### Selection of a crystal with a chosen volume per atom from crystals of space group C2 that contain oxygen

Among 9 crystals of space group C2 that contain oxygen, one is sought whose volume per atom equals 15.2 Å³ to within 0.3 Å³. Candidates are calculated one by one with PBE+U in VASP. The table gives the known mean atomic mass for every candidate.

\begin{tabular}{lr}
\hline
candidate & mean atomic mass (u) \\
\hline
YFeSi2O7 & 28 \\
LaCo3B4O12 & 28 \\
Mn2Pb3O8 & 66 \\
SrCrAlO4 & 33 \\
EuAlInO4 & 51 \\
Li5Cr2Fe5O12 & 25 \\
Li4Mn2Ag2O7 & 31 \\
Li6TiFe5O12 & 23 \\
Rb2V4CrO13 & 32 \\
\hline
\end{tabular}

The choice is guided by earlier results for crystals of space group C2 that contain oxygen. In these, a higher mean atomic mass mostly accompanies a larger volume per atom. For the first candidate, Mn2Pb3O8, the calculated volume per atom is 16.1 Å³. The result exceeds the target. The next candidate should have a lower mean atomic mass, and SrCrAlO4, at 33 u, is chosen. It yields 15.1 Å³. The target was 15.2 Å³. This crystal meets it within the tolerance, so the search stops here.